We look for the strain along [001] under uniaxial stress at which Sc2PbS4 (Pnma) has a volume per atom of 21.999 Å³, within 0.010 Å³, using MACE-MPA-0 in MACE. The set of possible settings is limited to 0, +1, +2 and +3 %.

We start at +1 % and obtain 21.964 Å³. So far the result is too low, and stretching a crystal usually gives it more volume. That points to +2 % as the next setting. It gives 22.003 Å³. This is within the tolerance, so the search ends here.